Among 8 crystals that contain germanium, we seek one whose effective hole mass equals 0.772 mₑ within 0.040 mₑ, evaluating the candidates one after another with PBE+D3 in CP2K 2026.2. The crystal structures used here had been relaxed beforehand with a different method, PBE. Earlier calculations provide the minimum direct gap for every candidate, as summarised below.

```json
[
  {"candidate": "Si3GeSn2N8 (Pm)", "minimum direct gap (eV)": 1.984},
  {"candidate": "Ge2SiN4 (R3m)", "minimum direct gap (eV)": 1.873},
  {"candidate": "Zn2GeSnN4 (Pc)", "minimum direct gap (eV)": 0.828},
  {"candidate": "In2Ge2O7 (C2/m)", "minimum direct gap (eV)": 1.673},
  {"candidate": "Si3Ge3N8 (Imm2)", "minimum direct gap (eV)": 2.054},
  {"candidate": "GeSnN2 (Ima2)", "minimum direct gap (eV)": 1.586},
  {"candidate": "Li4SiGeS6 (Cm)", "minimum direct gap (eV)": 2.394},
  {"candidate": "Ge2N2O (Cmc2_1)", "minimum direct gap (eV)": 2.772}
]
```

Among crystals that contain germanium, a larger minimum direct gap has mostly gone with a larger effective hole mass in earlier results, which helped direct the search.

We begin with Ge2SiN4, which gives 0.708 mₑ. Since the result lies below the target, we turn to a crystal with a larger minimum direct gap, namely Si3Ge3N8 (2.054 eV), which yields 0.778 mₑ. The search thus ends with this crystal as the one that was sought.